At what thickness of a film with (110) faces does the band gap of CsI (CsCl type) come to 3.69 eV, within a tolerance of 0.01 eV? Calculations with RPBE+D3(BJ) in PySCF are used to find out. All structures were first relaxed with PBEsol, and the properties were then calculated on those geometries. For this question the available runs cover 9.6, 12.7, 15.9 and 19.1 Å only.

The search begins at 9.6 Å, where the result is 3.52 eV.

The opening run sat at the end of the available range and fell short of the target. Only one direction is left to try, so 15.9 Å follows, with a result of 3.66 eV.

Since the target has not yet been reached, the search continues in the same direction to 19.1 Å, where the result is 3.69 eV.

This meets the target of 3.69 eV within the tolerance, and the search is complete.